Setting the band gap of SiO2 (rutile): a search over strain along [100] under uniaxial stress

The question is which strain along [100] under uniaxial stress brings the band gap of SiO2 (rutile) to 5.12 eV, within 0.02 eV. Calculations with PBE in PySCF 2.15.1 answer it. Geometry relaxation was done separately, with PBEsol. Runs are available only at -3, -1.5, 0, +1.5 and +3 %.

Run 1 at +1.5 % yields 5.15 eV. Too high. With one run the direction is unknown, so a second run is made at -1.5 %: 5.30 eV. Wrong direction. The next run, at +3 %, gives 5.11 eV. The target was 5.12 eV. This result is within tolerance, and the search stops here.